The question considered here is which thickness of a hydrogen-capped film with (11-20) faces brings the minimum direct gap of SiGe (wurtzite) to 2.0 eV, to within 0.1 eV. It is answered by calculations in GPAW with HSE06@PBE. The calculations were performed on crystal structures that had first been relaxed with PBE. Runs were possible at 5.9, 7.9, 9.9 and 11.9 Å only, and the discussion below is confined to these settings.

The first calculation, at 9.9 Å, gives 2.3 eV. This value is above the target, and a single run does not reveal in which direction the setting should change. A second calculation is therefore made at 7.9 Å, giving 2.7 eV. Because the direction of the last step was wrong, the following run is placed at 11.9 Å, on the other side, and yields 2.0 eV. The deviation from the target is within the tolerance. The search is accordingly complete after three runs.